Finding a target net spin moment per atom among films with (11-20) faces

Among 12 films with (11-20) faces, I looked for one with a net spin moment per atom of 1.694 μB to within 0.070 μB, running PBE in Quantum ESPRESSO on one candidate after the other. The mean nearest-neighbour distance of each candidate is already known from earlier calculations:

| candidate | crystal structure | film | mean nearest-neighbour distance (Å) |
|---|---|---|---|
| CoRh(11-20) | R-3m | 7.9 Å | 2.48 |
| CrSb(11-20) | NiAs type | 4.0 Å | 2.71 |
| MnFeTe2(11-20) | P-3m1 | 8.3 Å | 2.66 |
| NiPd(11-20) | WC type | 8.1 Å | 2.47 |
| TiMo2N3(11-20) | – | 9 Å, Ti at the surface | 2.10 |
| MnCu(11-20) | R-3m | 6.4 Å | 2.56 |
| MnCoPb(11-20) | P6_3/mmc | 4.5 Å | 2.55 |
| TiNbN2(11-20) | P-6m2 | 5.9 Å | 2.03 |
| CoNiPd(11-20) | P3m1 | 3.9 Å | 2.41 |
| FeNi(11-20) | R-3m | 6.3 Å | 2.44 |
| MnAlNi(11-20) | P6_3/mmc | 4.1 Å | 2.50 |
| MnCoGe(11-20) | P6_3/mmc | 6.1 Å | 2.44 |

For films with (11-20) faces, earlier results link a larger mean nearest-neighbour distance to a larger net spin moment per atom in most cases. This is used to pick the next candidate.

First up is TiMo2N3(11-20). Its net spin moment per atom comes out at 0.090 μB. To bring the value up, the next candidate has a larger mean nearest-neighbour distance: MnFeTe2(11-20) (2.66 Å). The result is 1.722 μB. This is close enough to 1.694 μB, and the search ends here after two runs.